Search for the biaxial strain in the (11-20) plane that brings the minimum direct gap of SnC (P6_3mc) to 0.94 eV, within 0.01 eV, using PBEsol calculations in GPAW 26.7.0. The available settings are -2.4, -1.6, -0.8 and 0 %. No runs are possible between or beyond them.

Began at -0.8 % and got 0.90 eV. The value is too low, but a single run gives no direction. Tried -1.6 % next and got 0.93 eV. This is close enough to 0.94 eV, so the search ends here, after two runs.